At which share of Ga replaced by Al does the density of Ga4GeSb2Te (I-42m) reach 5.14 g/cm³, within 0.07 g/cm³? Calculations with PBEsol in VASP are used to find out. Results can be obtained at 0, 25, 50, 75 and 100 %, but not at intermediate settings.

The first run, at 75 %, gives 4.43 g/cm³. This is too low, and one run does not show which direction to take. A second run at 100 % gives 4.09 g/cm³. The last two runs, joined by a straight line, meet the target near 23 %. Of the available settings, 25 % is closest. It gives 5.11 g/cm³. With the target at 5.14 g/cm³, the result falls within the tolerance. The search therefore stops.